### Selecting from crystals that contain indium by maximum zone-centre phonon frequency without LO shift

The task: find one of 9 crystals that contain indium whose maximum zone-centre phonon frequency without LO shift is 431.0 cm⁻¹, within 20.0 cm⁻¹. We calculate candidates one by one with MACE-MPA-0 in MACE 0.3.16. Here is the bulk modulus of each candidate, as known from earlier calculations.

| candidate | structure | bulk modulus (GPa) |
|---|---|---|
| Zn2Al2GaInO8 | Pm | 169.3 |
| AlGa2In3N6 | Cm | 126.2 |
| ScInSeO2 | P2/m | 74.9 |
| InCu7O4 | P2/m | 66.8 |
| Mg2In2O5 | P6_3/mmc | 122.4 |
| In3Ni5AgAu7 | Amm2 | 115.5 |
| In2AuSb2 | Aea2 | 46.9 |
| AlInSe3 | R32 | 61.4 |
| Y2InPb5 | I4/mmm | 48.7 |

Among crystals that contain indium, a higher bulk modulus mostly goes with a higher maximum zone-centre phonon frequency without LO shift, as earlier results show. This guides our next pick. The first candidate is Mg2In2O5. Its maximum zone-centre phonon frequency without LO shift comes out as 645.1 cm⁻¹. This is too high. So we pick a crystal with a lower bulk modulus: InCu7O4, with 66.8 GPa. It gives 589.9 cm⁻¹. Above the target. Next comes In2AuSb2, with a lower bulk modulus of 46.9 GPa. It gives 123.2 cm⁻¹. A straight line through the last two results puts the target at a bulk modulus of about 60.0 GPa. AlInSe3 comes nearest among those left, with 61.4 GPa. It gives 252.2 cm⁻¹. The search ends here without a match. The results so far and the search rule place the wanted bulk modulus between 61.4 GPa and 66.8 GPa. No untried candidate falls in that range. The closest result is that of InCu7O4, with 589.9 cm⁻¹.